Using the unnamed code with r2SCAN+D3(BJ), we search for the pressure at which H2C6S2I2O (P-1) reaches a minimum optical phonon frequency of 53 cm⁻¹, within 1 cm⁻¹. Calculations are available only at the following settings: 0, 1.5, 3 and 4.5 GPa.

A first run at 0 GPa yields 35 cm⁻¹. Since the first run already sat at one end of the range of settings and its value was too low, the remaining candidates all lie on one side of it. Of these, 3 GPa comes next, and it gives 48 cm⁻¹. Taking the last two runs and joining them with a straight line, we expect the target at roughly 4.2 GPa. The closest available setting, 4.5 GPa, gives 52 cm⁻¹. That is close enough to 53 cm⁻¹, and the search stops after three runs.